At which biaxial strain in the (0001) plane does the density of TaNb3C4 (P-6m2) reach 7.834 g/cm³, within 0.020 g/cm³? I ran PBE calculations in SIESTA 5.4.2 to find out. For this check, the available settings are 0, +0.8, +1.6 and +2.4 %, so the answer has to come from one of those.

At 0 % the result is 7.933 g/cm³. Stretching a crystal usually lowers its density. Given that the value is too high, +0.8 % is the sensible next setting, and it gives 7.827 g/cm³.

This one is inside the tolerance, and the search ends with two runs. If one wanted exactly 7.834 g/cm³, interpolation points to about +0.747 %.